## Search among crystals that contain lead for a target maximum zone-centre phonon frequency without LO shift

Among 13 crystals that contain lead, which one has a maximum zone-centre phonon frequency without LO shift of 296.80 cm⁻¹, within 20.00 cm⁻¹? RPBE calculations in SIESTA 5.4.2 are run for one candidate at a time. The volume per atom of each candidate is known from earlier calculations. The table lists them.

```
candidate         structure  volume per atom (Å³)
CdPbTeSe                R3m                  30.7
Ge2SnPb               P-4m2                  33.5
Mg2PbSe3              P-3m1                  25.1
PbTiO3     cubic perovskite                  12.8
YPbPS                P4/mmm                  25.5
Pb2SeS                 R-3m                  29.9
SnPbO3     cubic perovskite                  14.8
HfPbO3     cubic perovskite                  14.7
Ba2SnPbO6             Fm-3m                  16.4
PbZrO3     cubic perovskite                  15.0
Li2PbSbN             P4/mmm                  19.4
CdPbTeSe               P3m1                  41.1
RbPb2PBr2             P-6m2                  35.5
```

For crystals that contain lead, earlier results indicate that the maximum zone-centre phonon frequency without LO shift is mostly lower where the volume per atom is larger. The search uses this to decide which candidate to try.

Run 1 is YPbPS. Its maximum zone-centre phonon frequency without LO shift comes out as 200.82 cm⁻¹. Below the target. A smaller volume per atom is needed, so Li2PbSbN comes next, with 19.4 Å³. Its result is 369.81 cm⁻¹. A linear estimate from the last two results gives a volume per atom of about 22.0 Å³. The nearest candidate left is Mg2PbSe3 (25.1 Å³). Result: 294.80 cm⁻¹. This crystal meets the target. Done.